# Finding a crystal with a given density among crystals of space group C2

The aim of this search is to find which of 11 crystals of space group C2 has a density of 6.1 g/cm³, within 0.3 g/cm³. The density is calculated with MACE-MPA-0 in MACE for one candidate at a time. The following table gives the mean atomic mass of each candidate, which is known beforehand.

```
candidate	mean atomic mass (u)
MgZn3Si4O12	26.24
Ti2Ta3NbC6	66.96
Si4Ge3CO16	24.93
FeCuP2O7	26.67
W3Si5Ge	84.95
Zr2Hf4C5N	80.87
Al5Sb2P3	47.14
Au2SbAsO8	59.88
Ge3Sn3N8	49.01
TiSiO4	23.32
MgGeSn2N4	48.80
```

Earlier results suggest a useful rule for crystals of space group C2: where the mean atomic mass is higher, the density is mostly higher as well. The search followed this rule in choosing candidates.

As a starting point, Zr2Hf4C5N is calculated, giving a density of 10.7 g/cm³. This is too high, so a crystal with a lower mean atomic mass is tried next: MgGeSn2N4, whose mean atomic mass is 48.80 u. It gives 5.3 g/cm³. By a linear estimate from the last two runs, the target lies at a mean atomic mass of about 53.55 u. The calculation for the nearest remaining candidate, Ge3Sn3N8 with 49.01 u, gives 6.0 g/cm³. This crystal is therefore the one that was sought, found after three runs.